This section looks at the volume per atom of GaInCu2Se4 (I-4). We look for the biaxial strain in the (001) plane where it equals 22.771 Å³, within 0.040 Å³. All runs use PBEsol in the unnamed code. Only the following settings are possible for the runs: -2.4, -1.2, 0, +1.2 and +2.4 %.

At -2.4 %, the first run gives 22.329 Å³.

The value so far is too low. We know that stretching a crystal usually gives it more volume. So the next run used 0 %. It gave 22.754 Å³.

That is close enough to the target of 22.771 Å³. The search stops here.